PdPt3Se8 (R-3): share of Se replaced by Te required for a target bulk modulus

The share of Se replaced by Te is sought at which PdPt3Se8 (R-3) has a bulk modulus of 79.5 GPa, within 0.9 GPa, using calculations with MACE-MPA-0 in MACE. Calculations are available only at 0, 37.5, 62.5, 87.5 and 100 %.

At 0 %, the first run yields 88.4 GPa. The first run, at the extreme end of the available settings, gives a value above the target, so only the settings on one side remain. The next is 37.5 %, which gives 79.4 GPa. With this value inside the tolerance, no further runs are needed. By interpolation between the runs, the setting for exactly 79.5 GPa is about 37.1 %.